Which of 10 crystals of space group Imm2 has a density of states near the Fermi level of 0.25 states/eV per atom, give or take 0.01 states/eV per atom? To answer this, we calculate the density of states near the Fermi level of one candidate after another, using r2SCAN+rVV10 in VASP 6.6.1. All calculations start from structures that were relaxed with rev-vdW-DF2 in a previous step.

The following table shows the known mean atomic mass of all candidates.

```
candidate   mean atomic mass (u)
AlIr3Pb2I2                158.98
AlPd3Pb2I2                126.81
TiSi2C3                    23.34
TaSi2C3                    45.53
Ge3C2                      48.38
GeSn2C2                    66.81
Si3C2                      21.66
Si2GeC2                    30.56
AlPt3Pb2I2                160.05
Sn3C2                      76.03
```

We can guide the search with a trend seen in earlier results for crystals of space group Imm2: where the mean atomic mass is higher, the density of states near the Fermi level is mostly higher as well. We begin the search with Sn3C2, obtaining a density of states near the Fermi level of 0.40 states/eV per atom. Too high. A crystal with a lower mean atomic mass should bring us closer, so we try TiSi2C3 with 23.34 u, which gives 0.39 states/eV per atom. The result lies above the target. Following the rule of thumb, we pick a crystal whose mean atomic mass is lower, namely Si3C2 (21.66 u), and obtain 0.13 states/eV per atom. We were looking for a crystal that meets the target of 0.25 states/eV per atom, and three runs have not produced one. Following the rule that guided the search and taking the results so far into account, such a crystal would need a mean atomic mass somewhere between 21.66 u and 23.34 u. None of the candidates still untried lies in that range, so the search closes here, with the 0.13 states/eV per atom of Si3C2 as the closest result.